Problem: which of 16 crystals that contain zirconium has a maximum zone-centre phonon frequency without LO shift of 297.2 cm⁻¹, within 30.0 cm⁻¹? The maximum zone-centre phonon frequency without LO shift is calculated with CHGNet 0.3.0 in the chgnet package, one candidate at a time.

From earlier calculations, the mean nearest-neighbour distance of every candidate is known. The values are:

| candidate | structure | mean nearest-neighbour distance (Å) |
|---|---|---|
| Zr2HfNbO8 | Pmm2 | 2.0736 |
| ZrHfSiO6 | P3m1 | 2.0290 |
| ZrTi2NbO8 | C2/m | 2.0147 |
| ZrSi2 | Fddd | 2.5331 |
| ZrRu | CsCl type | 2.8398 |
| BaZrO3 | cubic perovskite | 2.3035 |
| ZrGeO4 | P2/c | 1.9368 |
| SrCaZrPtO6 | Pmmm | 2.1908 |
| ZrHfNbMoO8 | P2 | 2.0394 |
| ZrWO5 | I4mm | 1.8961 |
| Sr3Zr2HfO9 | P4/mmm | 2.2570 |
| ZrHfO2 | P321 | 2.1761 |
| Sr4MgZr3O10 | I-4m2 | 2.3228 |
| ZrN | rock salt | 2.3074 |
| BaSrZr2O6 | P4/mmm | 2.2788 |
| ZrMoO5 | I4mm | 1.8875 |

In earlier results for crystals that contain zirconium, the mean nearest-neighbour distance and the maximum zone-centre phonon frequency without LO shift mostly move in opposite directions: a larger mean nearest-neighbour distance, a lower maximum zone-centre phonon frequency without LO shift. This trend guides the search among the candidates.

1. First candidate: ZrHfO2, with 374.4 cm⁻¹.
2. To lower the result, Sr3Zr2HfO9 is taken next, with a larger mean nearest-neighbour distance of 2.2570 Å. It gives 783.8 cm⁻¹.
3. The rule of thumb fails for Sr3Zr2HfO9, whose result moved away from the target. So the mean nearest-neighbour distance is not sufficient as a guide, and the search proceeds. Since the value exceeds the target, we move to a larger mean nearest-neighbour distance and take ZrRu, whose mean nearest-neighbour distance is 2.8398 Å. The result is 44.2 cm⁻¹.
4. Linear estimate: mean nearest-neighbour distance about 2.6404 Å. Nearest remaining candidate: ZrSi2, 2.5331 Å. Result: 296.7 cm⁻¹.

The result is within the tolerance, so this is the crystal that was looked for.